The task is to find the pressure at which GaIn2Sb2As (P3m1) has a lattice parameter a of 4.31 Å, within 0.01 Å. The calculations are carried out with PET-OMat-S+D3(BJ) in UPET. Calculations are possible at 0, 1.5, 3, 4.5 and 6 GPa, but not at any setting in between.

A first run at 0 GPa yields 4.43 Å. Our value is too high. It is known that pressure usually shortens the lattice parameters, so the search continues with 1.5 GPa. This gives 4.39 Å. A linear estimate from the last two runs puts the target at about 4.5 GPa. The nearest setting we can use is 4.5 GPa, giving 4.31 Å. As this falls within the tolerance, we stop the search, having made three runs in total.